Finding the strain along a shortest lattice vector under uniaxial stress that gives Ga4In2Se3S3 (single layer) a chosen band gap

The aim is to find the strain along a shortest lattice vector under uniaxial stress at which the band gap of Ga4In2Se3S3 (single layer) reaches 1.889 eV, within 0.030 eV. Calculations with PBE in GPAW 26.7.0 answer this. Before these calculations, all structures were relaxed with PBEsol. The search is restricted to 0, +1.5, +3 and +6 %, since runs are possible at these settings alone.

The search begins at +6 %, which gives 1.524 eV. The first run was made at an extreme setting. Its result was too low. This left only the settings on one side as candidates. The next choice was +1.5 %, which gave 1.901 eV.

The target was 1.889 eV, and this result lies within the tolerance. The search therefore ends. The setting for exactly 1.889 eV, interpolated between the runs, is about +1.64 %.